Using PBE in ABINIT 10.8.3, we look for the biaxial strain in the (0001) plane that gives RbC8 (P6/mmm) a mean nearest-neighbour distance of 1.6508 Å, within 0.0020 Å. We are restricted to the settings -3, -1.5, 0, +1.5 and +3 %, since these are the only ones for which calculations can be run.

The first run, at 0 %, gives 1.6370 Å.

The value so far is too low. Since stretching a crystal usually moves its atoms apart, the next setting lies on the side that corrects this, and it is +1.5 %. It gives 1.6512 Å.

With this result inside the tolerance, the search is complete. It took two runs.

For completeness, interpolation between the runs gives about +1.46 % for exactly 1.6508 Å.